**Search over biaxial strain in its plane for a target mean nearest-neighbour distance of GeSb2Te2Se2 (single layer)**

For GeSb2Te2Se2 (single layer), the biaxial strain in its plane is sought at which the mean nearest-neighbour distance equals 2.8967 Å to within 0.0020 Å. The runs were made in VASP with rev-vdW-DF2. The choice of setting is confined to 0, +1.2, +2.4 and +3.6 %, as runs cannot be performed anywhere else.

A first run was made at 0 %, giving 2.8730 Å. The value obtained so far is too low. Since stretching a crystal usually moves its atoms apart, the next run is made with +1.2 %, which gives 2.8842 Å. A straight line through the last two runs reaches the target at about +2.5 %. The nearest available setting, +2.4 %, was run next and gave 2.8956 Å. The result lies within the tolerance of the target, and no further runs are made. In total, three runs were required.